Defect formation energy screening of point defects in crystals that contain molybdenum

Goal: pick, from 10 point defects in crystals that contain molybdenum, a crystal with a defect formation energy of 5.5 eV within 0.3 eV. The defect formation energy comes from r2SCAN+D3(BJ) runs in the unnamed plane-wave code, one candidate at a time.

For each candidate, the maximum shift of a host atom is known from earlier calculations and appears in the following table.

| candidate | crystal structure | defect | max. shift of a host atom (Å) |
|---|---|---|---|
| W2Mo2TeS7 | P3m1 | Mo vacancy (site 1 of 2), cell of 35 atoms | 0.336 |
| WMo3S8 | Imm2 | W-on-Mo antisite (site 1 of 2), cell of 24 atoms | 0.007 |
| TaWMoS6 | P3m1 | S vacancy (site 1 of 6), cell of 35 atoms | 0.328 |
| MoSeS | P-6m2 | Se vacancy, cell of 23 atoms | 0.062 |
| NbMoS4 | P-6m2 | Mo vacancy, −1.2% biaxial strain in the (0001) plane, cell of 23 atoms | 0.062 |
| Mo3TeSeS4 | Cm | Te interstitial, cell of 28 atoms | 1.612 |
| Mo4Se5S3 | Cm | Se vacancy (site 2 of 5), cell of 23 atoms | 0.088 |
| W3MoS8 | P-6m2 | Mo-on-W antisite (site 2 of 2), cell of 48 atoms | 0.007 |
| NbW2MoS8 | Pmm2 | S-on-W antisite (site 1 of 2), cell of 24 atoms | 0.166 |
| ReMo3TeS7 | P3m1 | S vacancy (site 5 of 7), cell of 35 atoms | 0.121 |

Earlier results show a trend within point defects in crystals that contain molybdenum. A larger maximum shift of a host atom mostly comes with a higher defect formation energy, which points to the next candidate.

1. The search begins with the Se vacancy in Mo4Se5S3. Its defect formation energy comes out at 3.0 eV.
2. To raise the value, we pick a crystal with a larger maximum shift of a host atom, the Mo vacancy in W2Mo2TeS7 at 0.336 Å. It gives 6.5 eV.
3. Fitting a straight line to the last two points gives a maximum shift of a host atom of roughly 0.265 Å. Of the remaining crystals, the S vacancy in TaWMoS6 comes closest at 0.328 Å. It yields 3.1 eV.

The search ends without a match. The results so far and the search rule put the wanted crystal at a maximum shift of a host atom between 0.328 Å and 0.336 Å, but no untried candidate falls in that range. The closest result belongs to the Mo vacancy in W2Mo2TeS7, at 6.5 eV.